I am looking for the volume per atom at which the pressure of Nb (fcc) comes to 4 GPa (within 1 GPa), using revPBE in the unnamed code. Runs are possible only at 17.511, 18.272, 18.922, 19.795 and 20.556 Å³, so the answer has to come from these settings.

My first calculation was at 18.922 Å³. The result is 0 GPa.

The value so far was too low. Since a smaller volume means a higher pressure, I moved to 18.272 Å³, on the side this points to, and obtained 7 GPa.

The results for 18.272 Å³ and 18.922 Å³, two neighbouring settings, bracket the target of 4 GPa, but both are outside the tolerance, so the search ends without a match. My closest result is 7 GPa, for 18.272 Å³. A straight line between the two results meets the target at about 18.55 Å³.